Searching for a wanted longitudinal speed of sound across crystals of four elements

Here we search among 10 crystals of four elements for a longitudinal speed of sound of 7.7 km/s. A result within 0.1 km/s counts as a match. We calculate the candidates one after another with PBEsol in the unnamed plane-wave code.

We already know the mean atomic mass of every candidate. It is shown in the table below.

| candidate | mean atomic mass (u) |
|---|---|
| MgZn5Te5S (P3m1) | 85.1 |
| Ca2CdSe2F2 (P-4m2) | 55.5 |
| K2TaVO6 (Fm-3m) | 40.6 |
| AlNi2AgTe4 (I-42m) | 95.3 |
| Sr2HfGeO6 (Fm-3m) | 52.2 |
| MnAlFeNi (F-43m) | 49.1 |
| YGaInN3 (P3m1) | 52.6 |
| Li6AsPO8 (Pm) | 17.2 |
| Al3CoNiRh (P4mm) | 50.2 |
| Mg4BeCdTe6 (Cm) | 82.0 |

Earlier calculations on crystals of four elements show a trend that guides our choice: crystals of this kind with a higher mean atomic mass mostly have a lower longitudinal speed of sound.

We begin the search with Al3CoNiRh. The result is 6.8 km/s. Too low. So the next pick has a lower mean atomic mass. K2TaVO6, with 40.6 u, gives 7.8 km/s. This lies close enough to 7.7 km/s, so the search ends with this crystal after two runs.